For MoN (WC type), we search for the share of Mo replaced by Ta that brings the density of states near the Fermi level to 0.44 states/eV per atom, allowing a deviation of 0.03 states/eV per atom. All runs use PBE in Elk. The crystal structures used here had been relaxed beforehand with r2SCAN. Only the following settings are available for runs: 0, 33.3, 66.7 and 100 %.

The first run, at 100 %, gives 0.06 states/eV per atom. An initial calculation at the limit of the range gave a value below the target. Only settings in one direction are therefore left, and 33.3 % follows with 0.51 states/eV per atom. The target is enclosed by the runs at 33.3 % and 100 %, and the setting 66.7 % lies between them. There we find 0.35 states/eV per atom. The available settings 33.3 % and 66.7 % are neighbours, and the target of 0.44 states/eV per atom lies between their results, yet neither result is within the tolerance. The closest of the two is 33.3 %, with 0.51 states/eV per atom. A straight line between the two results reaches the target at about 48 %.

Here is the full list of runs from this exercise, kept in the order of calculation.

```
share replaced (%)  DOS within 0.4 eV of the Fermi level (states/eV per atom)
100                                                                      0.06
33.3                                                                     0.51
66.7                                                                     0.35
```